# Searching crystals that contain iron for a wanted maximum zone-centre phonon frequency without LO shift

Which of these 11 crystals that contain iron has a maximum zone-centre phonon frequency without LO shift of 239.7 cm⁻¹, within 2.0 cm⁻¹? I calculated the maximum zone-centre phonon frequency without LO shift one candidate at a time with EAM in LAMMPS 22 Jul 2025. From earlier calculations, the volume per atom of each candidate is already known:

\begin{tabular}{lrr}
\hline
candidate & structure & volume per atom (Å³) \\
\hline
Fe3Pd & Cu3Au type & 12.68 \\
FeNiPdPt & P2/m & 12.84 \\
Fe3Co3Ni4Pd2 & Cm & 11.88 \\
FeNi6 & C2/m & 10.99 \\
FeNi2 & CdI2 type & 11.11 \\
Fe2Co2Pd & R3m & 12.27 \\
FePd3 & P4/mmm & 14.01 \\
FeCoPd & I4mm & 12.62 \\
Fe2Ni & Cmme & 11.40 \\
Fe3Co2Ni6Pd & Pm & 11.50 \\
FeCo4Ni4 & I4/mmm & 11.07 \\
\hline
\end{tabular}

Among crystals that contain iron, a larger volume per atom has mostly gone with a lower maximum zone-centre phonon frequency without LO shift in earlier results, so the search uses that as a guide.

Candidate 1 is FeCoPd, with a maximum zone-centre phonon frequency without LO shift of 259.0 cm⁻¹.

That's too high, so next is a crystal with a larger volume per atom: FeNiPdPt, at 12.84 Å³. It gives 267.0 cm⁻¹.

With FeNiPdPt, the result moved off target despite its volume per atom. The search goes on. Because the result was too high, I looked for a larger volume per atom and chose FePd3 at 14.01 Å³. I got 238.7 cm⁻¹.

This result fits, so this crystal is the answer and the search ends.